Here we search for the pressure that brings the width of the top valence band of Bi2Te2Se (R-3m) to 1.05 eV, to within 0.07 eV. Each trial is a calculation with r2SCAN+rVV10 in the unnamed plane-wave code. Only -1, 0, 0.3, 0.7, 1.5, 3, 5, 7.5 and 10 GPa are available as settings for the runs, and any answer must be chosen from among them.

We begin with a first run at 10 GPa, which gives 2.55 eV. Since the first run sat at the edge of the available settings and its value was too high, all remaining candidates lie on one side. Of these, 1.5 GPa comes next, and it gives 1.58 eV. From a linear estimate based on the latest two runs, the target should be reached at about -3.14 GPa. We choose -1 GPa as the nearest setting and obtain 1.05 eV. The result lies within the tolerance, which means the search is finished. Reaching 1.05 eV took three runs.